The aim of this series of runs is to find the pressure at which the volume per atom of YNbO4 (P-4m2) reaches 11.5 Å³, within 0.1 Å³. Each run is an r2SCAN calculation in VASP. The settings available for runs are 0, 5, 10, 15 and 20 GPa, and each run uses exactly one of them.

The first run, at 15 GPa, gives 10.7 Å³. The result up to here was too low. Given that pressure lowers the volume per atom, the appropriate next setting was 10 GPa, and it gave 10.9 Å³. From a straight line through the previous two points, the target should lie at about -5.0 GPa. The run at 0 GPa, the closest setting available, returns 11.5 Å³. The result falls within the tolerance around the target 11.5 Å³, which ended the search after three runs.